The biaxial strain in the (0001) plane at which the mean nearest-neighbour distance of MgZn3O4 (P3m1) attains 1.986 Å, within 0.001 Å, was located by means of PBEsol calculations in VASP. Runs are available at -1.6, -0.8, 0, +0.8 and +1.6 % and at no other settings.

The first calculation, at 0 %, gave 1.973 Å.

The current result was too low, and given that stretching a crystal usually moves its atoms apart, the appropriate next setting was +1.6 %. This run returned 1.986 Å.

With this value inside the tolerance, the search was concluded.